The aim was to identify the strain along [010] under uniaxial stress at which ScNbFe2Mo2 (Imm2) has a uniaxial stress of -1.268 GPa, within 0.200 GPa. To this end, PW91 calculations were carried out with VASP. The available settings are restricted to -1, -0.5, +0.5 and +1 %.

At +1 %, a value of 2.247 GPa was obtained. The value obtained so far was too high. Since more stretching needs more tensile stress, the search moved to -0.5 %, which gave -1.134 GPa. Agreement within the tolerance was thereby reached after two runs, and the search was ended.